Searching among crystals of three elements for a given maximum zone-centre phonon frequency without LO shift

We look among 13 crystals of three elements for one with a maximum zone-centre phonon frequency without LO shift of 201.33 cm⁻¹, within 20.00 cm⁻¹. The candidates are calculated one after the other with SevenNet-0, using SevenNet. The mean atomic mass of each candidate is known already. The values are these:

```json
[
  {"candidate": "Zn2PdPt (P4/mmm)", "mean atomic mass (u)": 108},
  {"candidate": "Zn5PbSe6 (P3m1)", "mean atomic mass (u)": 84},
  {"candidate": "Ca2ZnO3 (P-6m2)", "mean atomic mass (u)": 32},
  {"candidate": "Ga3Sb2P (I-4m2)", "mean atomic mass (u)": 81},
  {"candidate": "NiPtGe (Pm)", "mean atomic mass (u)": 109},
  {"candidate": "Zr2SN (R-3m)", "mean atomic mass (u)": 57},
  {"candidate": "SiCO4 (P2_1)", "mean atomic mass (u)": 17},
  {"candidate": "YAlS3 (Imma)", "mean atomic mass (u)": 42},
  {"candidate": "NiCu2Ag (P2)", "mean atomic mass (u)": 73},
  {"candidate": "ZnBeS2 (P3m1)", "mean atomic mass (u)": 35},
  {"candidate": "KIF2 (R-3m)", "mean atomic mass (u)": 51},
  {"candidate": "Al4Sb3As (R3m)", "mean atomic mass (u)": 69},
  {"candidate": "HfVO4 (I4_1md)", "mean atomic mass (u)": 49}
]
```

For crystals of three elements, previous results indicate that the maximum zone-centre phonon frequency without LO shift is mostly lower where the mean atomic mass is higher. The search makes use of this when choosing the next crystal.

Starting with SiCO4, we obtain a maximum zone-centre phonon frequency without LO shift of 1234.29 cm⁻¹. That is too high, so the next candidate is a crystal with a higher mean atomic mass: Zn2PdPt, whose mean atomic mass is 108 u. It gives 177.88 cm⁻¹. That is too low, so the next candidate is a crystal with a lower mean atomic mass: Ga3Sb2P, whose mean atomic mass is 81 u. It gives 290.61 cm⁻¹. As the result lies above the target, the next choice is Zn5PbSe6, with a higher mean atomic mass of 84 u. It gives 203.76 cm⁻¹. The result fits the target, so this is the crystal in question. In all, four runs were made.